The aim is to find the strain along [010] under uniaxial stress at which the uniaxial stress of SnSeS (C2/m) reaches -2.1 GPa, within 0.2 GPa. This is determined by a series of PBE+D3(BJ) calculations in VASP. Within this study, a crystal can be evaluated at -2, -1, +1 and +2 % only.

Starting at +2 %, one obtains 1.8 GPa. The result up to this point is too high. Given that more stretching needs more tensile stress, the setting +1 % is examined next. It gives 1.0 GPa. A straight line through the last two results reaches the target at about -2.9 %. The nearest available setting, -2 %, gives -2.2 GPa. With this result inside the tolerance, the search is complete after three runs.